This part of the work searches over strain along [010] under uniaxial stress for Sc2In2P3F3 (C2) until its effective hole mass matches 1.309 mₑ to within 0.010 mₑ, using PBEsol calculations in SIESTA. All geometries come from an earlier relaxation with HSE06. We can carry out the calculations at -3, -1.5, 0, +1.5 and +3 %, and at no other settings.

We started at 0 % and got 1.285 mₑ. Too low so far. To see which way the value moves, we ran a second point at −3 % and got 1.452 mₑ. With the target somewhere between the runs at −3 % and 0 %, we picked −1.5 %, which lies between them. It comes out at 1.334 mₑ. We have run out of settings to try. −1.5 % and 0 % sit next to each other and their results straddle 1.309 mₑ, but neither is close enough. The better of the two is 0 %, giving 1.285 mₑ. A linear estimate places the target near −0.7 %.